## Screening of crystals of space group Pmm2 for a target minimum direct gap

Which of 13 crystals of space group Pmm2 has a minimum direct gap of 2.9 eV within 0.2 eV? To answer this, candidates were calculated one after another using G0W0@PBE as implemented in VASP. The crystal structures had previously been relaxed with PBEsol. The following table gives the known mean atomic mass for every candidate.

```
candidate   mean atomic mass (u)
GaInAsP                    72.61
BaSrTiSnO6                 48.75
RbLiTa2O6                  55.03
KLiTa2O6                   50.39
Sc2GaInN4                  41.31
CsLiTa2O6                  59.77
Al4As3P                    45.46
Al5InAs6                   58.27
K2TaNbO6                   44.80
ZnCdSeS                    72.21
Al2GaBSb4                  77.69
ZnHgPI                    105.96
Ba2ScNbO6                  50.85
```

For crystals of space group Pmm2, earlier calculations indicate that the minimum direct gap is mostly smaller where the mean atomic mass is higher. This relation informed the order in which candidates were examined. Starting with Al4As3P, the calculated minimum direct gap is 2.0 eV. This is too low, so a crystal with a lower mean atomic mass was chosen next: Sc2GaInN4, with a mean atomic mass of 41.31 u. It gives 2.9 eV. This crystal is therefore the one sought, and the search ends here.